**Mean nearest-neighbour distance of ZrNbPb2O6 (Fm-3m) as a function of biaxial strain in the (001) plane**

Calculations with PET-MAD-S 1.6 in UPET 0.3.1 determine the biaxial strain in the (001) plane at which the mean nearest-neighbour distance of ZrNbPb2O6 (Fm-3m) comes to 2.194 Å, within 0.001 Å. Runs are available only at 0, +0.8, +1.6 and +2.4 %.

Starting at +0.8 % gives a value of 2.198 Å.

So far the value was too high. The next setting, 0 %, lies on the side indicated by the fact that stretching a crystal usually moves its atoms apart. Its result was 2.194 Å.

This meets the target of 2.194 Å within the tolerance, and the search stops after two runs.